The question was which of 13 films with (11-20) faces had an ionisation energy of 5.56 eV, within 0.09 eV. The ionisation energy was calculated for one candidate at a time with LDA in GPAW. Structural relaxation had been done beforehand with PBE. The band gap of each candidate, known from earlier calculations, was as follows.

```
candidate          crystal structure                    film  band gap (eV)
CuAgBr2(11-20)                  P3m1                   6.3 Å           1.47
Ga2PN(11-20)                    P3m1                   7.1 Å           0.99
BN(11-20)                   wurtzite                  11.5 Å           3.87
CaGa2Sb2(11-20)                 R-3m                   8.7 Å           0.15
LiO(11-20)                  P6_3/mmc                   7.9 Å           1.75
SiGe4Sn(11-20)                  P3m1         6.2 Å, H-capped           1.09
CdHgTeS(11-20)                     –  8 Å, Te at the surface           0.67
Li2WGeO6(11-20)                  R-3                  10.1 Å           2.06
AlGaPN(11-20)                   P3m1                   8.9 Å           0.47
Be3Se2O(11-20)                     –  11 Å, O at the surface           3.14
GeSnTeS(11-20)                   R3m                   4.2 Å           0.99
MgZnO2(11-20)                    R3m                   8.2 Å           1.82
Ca2Zn2SeS3(11-20)               P3m1                   6.3 Å           2.22
```

For films with (11-20) faces, earlier results indicated that the ionisation energy was mostly higher where the band gap was larger. This rule guided the search.

The search began with BN(11-20), which gave 7.01 eV.

To bring the value down, Li2WGeO6(11-20) was calculated next, its band gap being 2.06 eV and thus smaller. The result was 6.88 eV.

A candidate with a smaller band gap was needed because the result was too high. AlGaPN(11-20), with 0.47 eV, gave 5.34 eV.

The straight line through the last two points reached the target at a band gap near 0.70 eV. The next candidate was therefore CdHgTeS(11-20), whose band gap is 0.67 eV. It gave 5.04 eV.

The result for CdHgTeS(11-20) moved away from the target, against the rule of thumb, so the band gap was not all that counted. Since the value fell short of the target, the next candidate was CuAgBr2(11-20), with a larger band gap of 1.47 eV. Its result was 5.65 eV.

The search ended here, since this was the crystal that had been sought.